Task: find the pressure that brings the mean nearest-neighbour distance of Hf3TiO8 (Pmmm) to 2.116 Å. The result may deviate by 0.001 Å. We compute with PBEsol in VASP. The search is limited to the settings 0, 1.5, 3 and 4.5 GPa.

The search begins at 0 GPa. This gives 2.125 Å.
The value so far is too high. We know that pressure usually brings the atoms closer together. The next setting is therefore 3 GPa. It gives 2.117 Å.
The result is close enough to 2.116 Å. No further run is needed.